Searching crystals of space group P4/mmm for a given mean nearest-neighbour distance

I wanted to find, among 10 crystals of space group P4/mmm, one with a mean nearest-neighbour distance of 2.7852 Å give or take 0.0200 Å. Each candidate was calculated in turn with PBE in VASP. These are the candidates and their mean atomic mass, which I already had.

```
candidate  mean atomic mass (u)
Sr2TlCuO5                    58
Li2TaNbO6                    38
Lu2Ga8Pd                     92
GaPt6Sb                     170
ScZrRu6C2                    77
SnPbSeO2                     87
CaZr2SnS6                    53
Zn4P2S                       51
VPbSO2                       64
NbAlRu2                      81
```

Among crystals of space group P4/mmm, a higher mean atomic mass has mostly gone with a larger mean nearest-neighbour distance in earlier results. I relied on that when picking candidates.

For VPbSO2, my first candidate, the mean nearest-neighbour distance is 2.2173 Å. To bring the value up, Lu2Ga8Pd is chosen for its higher mean atomic mass (92 u). Result: 2.7840 Å. So this is the crystal I was looking for.